At which strain along [001] under uniaxial stress does the minimum direct gap of BaSrTi2O6 (Amm2) reach 2.187 eV, within 0.030 eV? Calculations with WC in PySCF are used to find it. The crystal structures had been relaxed beforehand with PBEsol. Runs are possible at -4.5, -3, -1.5 and 0 % only.

Starting at 0 % gives 2.273 eV. Too high at the extreme setting, so the next run moves inward. At -1.5 % the result is 2.167 eV. That meets the target of 2.187 eV. Search complete.